**Target lattice parameter a: a search among crystals with the cubic perovskite structure**

The question is which of 9 crystals with the cubic perovskite structure has a lattice parameter a of 3.95 Å, within 0.08 Å. We calculate the lattice parameter a one candidate at a time with SCAN in GPAW. For reference, the known values of mean atomic mass are:

| candidate | mean atomic mass (u) |
|---|---|
| SrHfO3 | 62.82 |
| CsCdH3 | 49.67 |
| CsGeBr3 | 89.05 |
| BaLiH3 | 29.46 |
| KNbO3 | 36.00 |
| CsPbBr3 | 115.96 |
| CsSnBr3 | 98.27 |
| RbPbI3 | 134.67 |
| LiSrH3 | 19.52 |

Within crystals with the cubic perovskite structure, the lattice parameter a is mostly larger when the mean atomic mass is higher, based on earlier results. We lean on that here.

For the first candidate, CsCdH3, the lattice parameter a is 4.28 Å.

The result is above target, so a lower mean atomic mass is called for. KNbO3 has 36.00 u and comes out at 3.98 Å.

This is the crystal we were looking for, so the search stops after two runs.